A series of PBE calculations in the unnamed plane-wave code was undertaken to establish the pressure at which the Fermi velocity of WN (WC type) lies within 0.02 ×10⁵ m/s of 7.38 ×10⁵ m/s. It should be noted that results can be obtained only at 0, 4, 8 and 16 GPa.

The initial run was made at 4 GPa and produced 7.16 ×10⁵ m/s. The result lies below the target. Since one run alone does not indicate the direction of change, a further calculation was performed at 0 GPa. It gave 7.07 ×10⁵ m/s. A straight line through the last two runs reaches the target at about 13.8 GPa. The nearest available setting is 16 GPa, which gave 7.39 ×10⁵ m/s. This value agrees with the target of 7.38 ×10⁵ m/s within the tolerance, and the search ends here.